Our question concerns ScAl3 (Cu3Au type): what share of Al replaced by In brings its shear modulus to 26.8 GPa, give or take 1.0 GPa? To find out, we run PET-OMAD-S calculations in UPET. The calculations in this exercise can only be run at the following settings: 0, 33.3, 66.7, 83.3 and 100 %.

A first run at 83.3 % gives a value of 30.1 GPa. That is above the target, but one point is not enough to know in which direction to move. A second run at 33.3 % gives 47.2 GPa.

A straight line through the last two runs reaches the target at about 93 %. The nearest available setting is 100 %, and it gives 26.5 GPa. Since the value now falls within the tolerance, no further runs are needed, and the search finishes after three runs.